Calculations with PBEsol in GPAW 26.7.0 were used to determine the biaxial strain in the (001) plane at which the maximum zone-centre phonon frequency without LO shift of Ba2SeS (P4/mmm) reaches 159 cm⁻¹, within 1 cm⁻¹. No settings other than 0, +1.2, +2.4 and +3.6 % were considered in the calculations.

At 0 %, the first run yields 147 cm⁻¹. The extreme setting used first gave too low a value. Consequently, only the settings on one side were left to be tried, and the run with +1.2 % followed, yielding 152 cm⁻¹. By a linear estimate from the last two runs, the target lies at about +2.9 %. The run is made at the nearest available setting, +2.4 %, and gives 156 cm⁻¹. The target is estimated at about +3.3 % by a straight line through the two latest runs. The nearest setting that can be used is +3.6 %, and it gives 159 cm⁻¹. The target 159 cm⁻¹ is thereby reached within the tolerance, and no further runs were made.

For reference, all runs are collected below in the order in which they were performed.

```
strain (%)  max. phonon at Γ, no LO shift (cm⁻¹)
0                                            147
1.2                                          152
2.4                                          156
3.6                                          159
```